We look for the share of Fe replaced by Ni that brings the net spin moment per atom of FeO (rock salt) to 1.23 μB, to within 0.05 μB, with revTPSS calculations run in VASP. Relaxation of the structures had been done earlier, with PBE. Calculations are limited to the settings 0, 25, 50, 75 and 100 %.

At 25 %, the first result is 1.75 μB.

The value is too high, and with only one run the direction is open, so a second run is made at 75 %. Result: 1.25 μB. The result is close enough to 1.23 μB, and the search ends here.